Search over 17 crystals of space group Im-3m for a volume per atom of 17.6 Å³, within 0.3 Å³. One PET-OMAD-S calculation per candidate, run in UPET 0.3.1.

The mean atomic mass is already known for every candidate:

```
candidate,mean atomic mass (u)
Nb3Au5,157.9
Al4Rh3Ir,76.1
Sc4Co7Ge6,60.5
AlRu4Si3,64.4
Sr3CaPb12,174.3
Mg3CdAg4,77.1
V3Rh12Sb,94.3
Li3W4O12,49.9
Al4Co3Ru,48.2
Ru3OsSi4,75.7
Al4Ni3Rh,48.4
Ti4BeRu3,63.0
Mg4Au3Rh,98.9
Al3Ru4Ge,69.7
K3W4O12,55.0
Na3W4O12,52.4
Sc4CuAg3,70.9
```

Among crystals of space group Im-3m, a higher mean atomic mass has mostly gone with a larger volume per atom in earlier results. The search uses this to pick candidates.

Ti4BeRu3 is calculated first and gives 13.8 Å³. To bring the value up, V3Rh12Sb is chosen for its higher mean atomic mass (94.3 u). Result: 13.6 Å³. The rule of thumb fails for V3Rh12Sb: its result moved away from the target. So mean atomic mass is not the only factor. The search goes on. To bring the value up, Mg4Au3Rh is chosen for its higher mean atomic mass (98.9 u). Result: 16.4 Å³. Too low. Nb3Au5, whose mean atomic mass is 157.9 u, is higher in mean atomic mass and gives 17.4 Å³. That is within the tolerance around the target of 17.6 Å³, so this crystal is the answer. The search took four runs.